We calculate the density of states near the Fermi level of 10 crystals of space group P4/mmm that contain platinum one after the other with vdW-DF-cx in SIESTA, until a value lies within 0.04 states/eV per atom of 0.95 states/eV per atom.

Values of mean nearest-neighbour distance from earlier calculations are available for all candidates and are shown in the following table.

| candidate | mean nearest-neighbour distance (Å) |
|---|---|
| InPt5Pb | 2.81 |
| NiPt | 2.61 |
| NiPtMo6 | 2.71 |
| TlPt5Pb | 2.82 |
| NiCu6Pt | 2.51 |
| Co6NiPt | 2.47 |
| PtRu | 2.71 |
| Pt5SnPb | 2.82 |
| Fe6NiPt | 2.48 |
| Pt5PbSb | 2.81 |

Earlier results for crystals of space group P4/mmm that contain platinum show that those with a larger mean nearest-neighbour distance mostly have a lower density of states near the Fermi level. This guides the choice of candidates. The first candidate is NiCu6Pt, with a density of states near the Fermi level of 0.47 states/eV per atom. Too low. Next is Co6NiPt, whose mean nearest-neighbour distance is smaller at 2.47 Å. Result: 1.13 states/eV per atom. The last two results, on a straight line, place the target near a mean nearest-neighbour distance of 2.48 Å. We take Fe6NiPt, the closest of the rest at 2.48 Å, and obtain 0.93 states/eV per atom. This crystal meets the target of 0.95 states/eV per atom, and the search stops here.